Locating the pressure at which AlNi (CsCl type) attains a given linear thermal expansion coefficient at 300 K

To establish the pressure that gives AlNi (CsCl type) a linear thermal expansion coefficient at 300 K of 11.74 ×10⁻⁶/K (tolerance 0.10 ×10⁻⁶/K), a series of PBEsol calculations was performed with Quantum ESPRESSO. Runs are available at 0, 2.5, 5 and 7.5 GPa and at no other settings.

An initial calculation at 5 GPa returned 10.14 ×10⁻⁶/K.

The value is too low, and one point alone does not indicate the direction of the trend. A second run at 0 GPa gave 11.81 ×10⁻⁶/K. The result is within the tolerance, and no further runs were needed. In total the search took two runs.